Here we search for the biaxial strain in its plane that brings the film height of Ga3Se2S (single layer) to 4.957 Å within 0.010 Å, using PBE in GPAW. The available settings are -1.5, 0, +1.5 and +3 %, and no others can be used for a run.

We start at 0 % and obtain 4.933 Å.

We are below the target and need a second point to find the direction. At -1.5 % the result is 4.986 Å. No available setting meets the target. The neighbouring settings -1.5 % and 0 % bracket 4.957 Å, yet neither result is within the tolerance. We keep 0 % as the closest, with 4.933 Å, and note that a straight line between the two results crosses 4.957 Å at about -0.7 %.